### Search over pressure for a target lattice parameter c in Ga2BiAs (P-4m2)

We looked for the pressure at which Ga2BiAs (P-4m2) has a lattice parameter c of 3.249 Å, to within 0.004 Å, using r2SCAN in VASP. Calculations could be set up at 0, 0.5, 1, 1.5 and 2 GPa and at no other settings.

We started at 0 GPa, which gave 3.270 Å.

Because pressure usually shortens the lattice parameters and the last result was too high, the next setting followed directly: 1 GPa. Its run gave 3.232 Å.

The last two runs, joined by a straight line, pointed to about 0.55 GPa. The next run was at 0.5 GPa, the nearest available setting, and gave 3.251 Å.

With that, the target was met and the search was closed.